# Pressure required for a given lattice parameter c of NiIr11 (P-6m2)

This memo describes a search for the pressure at which NiIr11 (P-6m2) has a lattice parameter c of 26.1035 Å, with a tolerance of 0.0080 Å. The calculations use PET-OMAD-S in UPET 0.3.1. Only the following settings can be evaluated: 0, 2, 4 and 6 GPa.

At 0 GPa, the initial run gives 26.1570 Å.

With the result too high, the next setting is chosen on the side indicated by physics: pressure usually shortens the lattice parameters. The run at 4 GPa returns 26.0452 Å.

The linear estimate based on the last two runs is approximately 1.9 GPa. The closest setting that can be used is 2 GPa, and it yields 26.1000 Å.

This satisfies the tolerance, and the search is concluded.